We searched for the biaxial strain in the (0001) plane that gave CeAl2PbO6 (R32) a density of 7.72 g/cm³, within 0.02 g/cm³. The calculations used PBE in VASP 6.6.1. Runs were possible only at -3.6, -2.4, -1.2 and 0 %.

The first run was at 0 %. It gave 7.45 g/cm³.

Stretching a crystal usually lowers its density. The value so far was too low, so this fixed the side to search. We ran −2.4 % and obtained 7.72 g/cm³. That met the tolerance. The search was over after two runs.